A prescribed strain normal to the plane for AlRu (CsCl type) and the biaxial strain in the (110) plane required to reach it

The following question is considered: at which biaxial strain in the (110) plane is a strain normal to the plane of 1.02 % obtained for AlRu (CsCl type), within 0.10 %? It is answered by calculations with vdW-DF3-opt2 in Quantum ESPRESSO. The settings open to calculation are restricted to -1.5, -0.75, +0.75 and +1.5 %.

The first run, at -0.75 %, gives 0.54 %.

Because the current result is too low and a crystal that is stretched in a plane usually gets thinner across it, the search proceeds to -1.5 %. The value found there is 1.09 %.

With this result the target of 1.02 % is reached within the tolerance, and the search is ended.

Interpolation between the runs places the exact value of 1.02 % at about -1.405 %.